We look for a crystal among 12 crystals with the Heusler structure with a lattice parameter a of 5.768 Å, to within 0.050 Å. Each run covers one candidate, with WC in Quantum ESPRESSO 7.5. Each candidate's mean atomic mass is known beforehand:

```
candidate  mean atomic mass (u)
Al2CuAg                      56
ZrRu2Sn                     103
ZrCo2Sn                      82
ZrFe2Sn                      80
Al2CuRh                      55
Al2CoCu                      44
TaAlRu2                     103
CrAlFe2                      48
AlFe2W                       81
LiY2Pt                       95
Sc2ZnIr                      87
CsK2Sb                       83
```

For crystals with the Heusler structure, earlier results link a higher mean atomic mass mostly to a larger lattice parameter a. The next candidate is chosen accordingly.

The first candidate is LiY2Pt, with a lattice parameter a of 6.967 Å. Since the value is too high, we pick Al2CuAg, whose mean atomic mass is lower at 56 u. The result is 6.164 Å. Above target. The next candidate, Al2CoCu, has a lower mean atomic mass of 44 u and gives 5.773 Å. The target of 5.768 Å is met, and the search ends with this crystal.